### Finding the biaxial strain in the (0001) plane that gives Al3GaInAs5 (R3m) a chosen band gap

The question is at which biaxial strain in the (0001) plane the band gap of Al3GaInAs5 (R3m) reaches 0.719 eV. A tolerance of 0.007 eV is allowed. Calculations with r2SCAN in the unnamed code answer it. Before these calculations, the structures had been relaxed with PBE. Only the following settings can be computed: -0.75, 0, +0.75 and +1.5 %.

The first run is at 0 %. It gives 0.766 eV.

Too high. A single run cannot show the direction. The next run is at +1.5 %. It yields 0.672 eV.

A straight line through the last two runs reaches the target at about +0.75 %. The nearest available setting is +0.75 %. It gives 0.721 eV.

That lies within the tolerance. The search took three runs.

Below is the complete list of runs, in the order in which they were done.

\begin{tabular}{lr}
\hline
strain (\%) & band gap (eV) \\
\hline
0 & 0.766 \\
1.5 & 0.672 \\
0.75 & 0.721 \\
\hline
\end{tabular}